Worked exercise: from a list of 8 crystals that contain gallium, identify one with a band gap of 0.86 eV, give or take 0.04 eV. The calculations use PBEsol+D3 in GPAW and are done one by one. The crystal structures had been relaxed beforehand with HSE06.

The mean atomic mass of each candidate is already known and is given in the table below.

```
candidate	mean atomic mass (u)
GaAgO2 (R-3m)	52
Ba2Al3GaO8 (P3)	40
Al4GaAsP4 (Cm)	38
AlGa3Ag4Te8 (C2)	106
Al3GaP4 (Amm2)	34
AlGa3Ag4S8 (C2)	58
GaInAg2O4 (P2/m)	58
GaCuS2 (I-42d)	49
```

Earlier results for crystals that contain gallium show that those with a higher mean atomic mass mostly have a smaller band gap. We use this to guide the choice. For the first candidate, GaAgO2, we obtain a band gap of 0.62 eV. That is too low, so we turn to a crystal with a lower mean atomic mass: GaCuS2, whose mean atomic mass is 49 u. It gives 0.73 eV. The result is below the target. The next candidate should have a lower mean atomic mass, and Ba2Al3GaO8, at 40 u, gives 3.74 eV. The search closes without a result. Both the rule used to choose candidates and the values computed so far point to a mean atomic mass in the interval from 40 u to 49 u, and no candidate left untested lies in it. Of the crystals examined, GaCuS2 came closest, at 0.73 eV.